### Finding a crystal with a chosen density among crystals of space group P2/m

Which of 11 crystals of space group P2/m has a density of 8.51 g/cm³, within 0.20 g/cm³? We calculate the density with PBEsol in VASP 6.6.1, one candidate after another.

The mean atomic mass of each candidate is already known and appears in the following table.

\begin{tabular}{lr}
\hline
candidate & mean atomic mass (u) \\
\hline
FeNi3 & 58 \\
V4GeSn3 & 79 \\
Sn3TeSe2 & 107 \\
Cu2AuSbO4 & 64 \\
NiSbS4 & 51 \\
Al6Cu2Ir & 53 \\
Fe3Co2Ni & 57 \\
Zn2GaAgO4 & 47 \\
TaNb7P8 & 67 \\
Mg4GeSnO8 & 30 \\
In2NiAu & 121 \\
\hline
\end{tabular}

Earlier results for crystals of space group P2/m show that those with a higher mean atomic mass mostly have a higher density. This guides the choice of candidates.

We calculate Al6Cu2Ir first and obtain 5.45 g/cm³. The result is too low. A higher mean atomic mass points to Sn3TeSe2, with 107 u, and the calculation gives 6.36 g/cm³. We continue with In2NiAu, whose mean atomic mass is higher at 121 u, because the last result is too low. This yields 10.42 g/cm³. After three runs, the search ends without a match. The results so far and the rule that guides the search place the wanted crystal at a mean atomic mass between 107 u and 121 u, yet none of the untried candidates falls in this range. The closest result is that of In2NiAu, at 10.42 g/cm³.